Search among crystals of space group C2/c for a wanted band gap

The search covers 8 crystals of space group C2/c. Sought: a band gap of 3.691 eV within 0.100 eV, calculated with r2SCAN+D3(BJ) in the unnamed plane-wave code, one candidate per run.

Known formation energy per candidate, taken from previous calculations:

| candidate | formation energy (eV/atom) |
|---|---|
| Sr2ScTaO6 | -3.55 |
| BaTiS4 | -1.60 |
| Ta2S5 | -1.00 |
| V2O5 | -2.43 |
| V2S5 | -0.90 |
| Na2Al3AgO6 | -2.57 |
| Ta2O5 | -3.10 |
| ScTaO4 | -3.47 |

For crystals of space group C2/c, formation energy and band gap have mostly moved in opposite directions in earlier results: a higher formation energy, a smaller band gap. Candidates are picked accordingly. Starting with Na2Al3AgO6, the band gap comes out as 2.821 eV. A lower formation energy should raise the result. Candidate Ta2O5 (-3.10 eV/atom) gives 3.704 eV. The target was 3.691 eV, and this crystal meets it. Search stopped after two runs.